Aim: among 10 films that contain platinum, find one with a maximum atomic spin moment of 0.870 μB (tolerance 0.050 μB). Each candidate is calculated in turn with PBEsol, using FLEUR. Density of states near the Fermi level for each candidate, from earlier calculations:

```
candidate        crystal structure                     film  DOS within 0.2 eV of the Fermi level (states/eV per atom)
Fe2PdPt(100)                I4/mmm                    5.7 Å                                                      0.886
NiPt(110)                   P4/mmm                    5.7 Å                                                      1.730
Fe2NiPt(110)                  Pmmm                    4.2 Å                                                      1.121
Fe6AuPt(111)                     –   8 Å, Au at the surface                                                      1.099
Fe3Pt(111)                       –   8 Å, Pt at the surface                                                      1.219
FeNi2Pt(110)                  Pmmm                    4.2 Å                                                      1.051
Fe6NiPt(111)                     –   8 Å, Ni at the surface                                                      1.262
Fe2Co3Pt15(111)                  –  11 Å, Fe at the surface                                                      1.383
Co2NiPt(001)                     –   9 Å, Ni at the surface                                                      1.331
Co2PtIr(001)                     –   9 Å, Ir at the surface                                                      1.401
```

Within films that contain platinum, earlier results suggest that a higher density of states near the Fermi level mostly means a smaller maximum atomic spin moment. Candidates picked with that in mind. Started with Fe6NiPt(111). Its maximum atomic spin moment comes out at 2.807 μB. Since the last result is too high, tried NiPt(110) (a higher density of states near the Fermi level, 1.730 states/eV per atom) and got 0.836 μB. This crystal meets the target of 0.870 μB. Search ended after two runs.